Calculations with PBEsol in VASP are used to track down the biaxial strain in the (001) plane at which the mean nearest-neighbour distance of Na2HgI4 (I-4) comes to 2.8827 Å, allowing a margin of 0.0004 Å. Because runs can only be performed at -2, -1, 0, +1 and +2 %, the question comes down to choosing among these settings.

To begin with, a run at -1 % gives 2.8853 Å. It is known that stretching a crystal usually moves its atoms apart. Since the value found so far is too high, the search shifts accordingly to -2 %, where the result is 2.8830 Å. That is within the tolerance, so the search ends there, after two runs.